For SnS2 (single layer), we seek the biaxial strain in its plane at which the film height comes to 2.91 Å within 0.01 Å, using MACE-MPA-0 calculations in MACE. Calculations are available only at 0, +1, +2 and +4 %, so the answer must be chosen from these settings.

The search begins at 0 % with a value of 2.93 Å. A value above the target at the extreme first setting leaves only the settings on one side. Of these, +1 % comes next and yields 2.91 Å. This agrees with the target of 2.91 Å within the tolerance, so the search ends after two runs.